The question here is at which pressure the volume per atom of TiSi3C4 (P3m1) reaches 11.098 Å³, within 0.010 Å³, and we answer it with MACE-MPA-0 calculations in MACE 0.3.16. The settings open to us are 0, 1.5, 3 and 4.5 GPa, and no runs are possible in between.

At 0 GPa, the first calculation yields 11.259 Å³. Our current value is too high. Physics points the way here: pressure lowers the volume per atom. Following that, we moved to 1.5 GPa and obtained 11.176 Å³.

The linear estimate from the last two runs is about 2.9 GPa. The closest setting we can use is 3 GPa, which yields 11.096 Å³. With that, the result sits within the tolerance of the target, and the search closes after three runs.